# Search among crystals of space group P6/mmm for a given longitudinal speed of sound

This search looked for a crystal among 13 crystals of space group P6/mmm whose longitudinal speed of sound came to 3.273 km/s within 0.200 km/s, calculating each candidate in turn with SevenNet-0 in SevenNet.

Before the search, the volume per atom of each candidate was known from earlier calculations. The values were these.

```
candidate  volume per atom (Å³)
ThCo2H2                   11.67
ThNi2H2                   11.43
YbPd5                     18.24
LaLuRh6B4                 13.54
MgB2                       9.61
Mn3ZnGe2                  14.91
LiGa2                     16.90
RbSrAu10                  22.59
TaCo6Ge6                  13.06
TiB2                       8.59
NbFe6Si6                  11.83
CrB2                       7.67
MoB2                       8.89
```

In earlier results for crystals of space group P6/mmm, those with a larger volume per atom had mostly shown a lower longitudinal speed of sound. The candidates were selected on this basis. The first candidate, ThCo2H2, gave a longitudinal speed of sound of 4.012 km/s. This was too high, so a crystal with a larger volume per atom came next: TaCo6Ge6, with 13.06 Å³. It gave 4.999 km/s. TaCo6Ge6 did not follow the expected trend. Its result lay further from the target, showing that more than the volume per atom mattered, and the search continued from there. A result that high called for a larger volume per atom. The next candidate, Mn3ZnGe2, with a volume per atom of 14.91 Å³, gave 4.075 km/s. The linear estimate from the last two results pointed to a volume per atom of about 16.52 Å³, and LiGa2, whose volume per atom was 16.90 Å³, came closest of the remaining crystals. It gave 3.345 km/s. This crystal was the one sought, and no further candidates were examined.